Calculations with PET-OMat-S, done in UPET, are used to find the pressure at which the lattice parameter a of Ba2LaSbO6 (C2/m) comes to 10.641 Å, within a tolerance of 0.020 Å. For reference, the available settings are 0, 3, 6 and 12 GPa, and no others.

At 3 GPa, the first calculation yields 10.562 Å. So far the result is too low, and pressure usually shortens the lattice parameters. The search therefore continues with 0 GPa, and the value becomes 10.650 Å. This lies within the tolerance, so the search ends after two runs. An interpolation between the runs places an exact value of 10.641 Å at roughly 0.31 GPa.